I wanted to find the biaxial strain in the (001) plane at which SiC (zinc blende) had a density of 3.17 g/cm³, to within 0.01 g/cm³, and ran Tersoff calculations in LAMMPS 22 Jul 2025 to find it. Runs were possible at -2, -1, 0, +1 and +2 % and at no other settings.

I started at 0 %, which gave 3.21 g/cm³. Since stretching a crystal usually lowers its density and the current value was too high, the next run went to +2 %. That run gave 3.14 g/cm³. The last two runs, joined by a straight line, pointed to about +1.1 %. The closest setting I could use was +1 %, and it gave 3.18 g/cm³. That was within the tolerance of the target, so the search stopped there.